We now ask which of 11 crystals that contain nickel has a density of 8.73 g/cm³, within 0.20 g/cm³, calculating the density for one candidate at a time with r2SCAN in VASP. To steer the search we use the mean atomic mass, which is already known for every candidate, as shown in the table below.

```
candidate	structure	mean atomic mass (u)
Al3NiPtRu	C2/m	72.6
NiIr2	Immm	147.7
ZrNi3Si3Ge	Pm	53.0
Co2Ni3Si10	I4/mmm	38.3
Nb3Ni4	I4/mmm	73.4
TiAl8CoNi4	P2/m	39.8
Mg2Co3Ni3C2	P-4m2	42.6
HfCoNiSi2	Cccm	70.5
Ni7W	Fm-3m	74.3
Ni3Sb	Cu3Au type	74.5
TiNiSiGe	Pmn2_1	51.8
```

Earlier results for crystals that contain nickel show that those with a higher mean atomic mass mostly have a higher density, and this guides our choice among the candidates.

1. Our first choice is NiIr2, for which we obtain 18.71 g/cm³.
2. This is too high, so a crystal with a lower mean atomic mass is chosen next: HfCoNiSi2, with a mean atomic mass of 70.5 u. It gives 8.89 g/cm³.

That falls within the tolerance, so the search ends here with this crystal after two runs.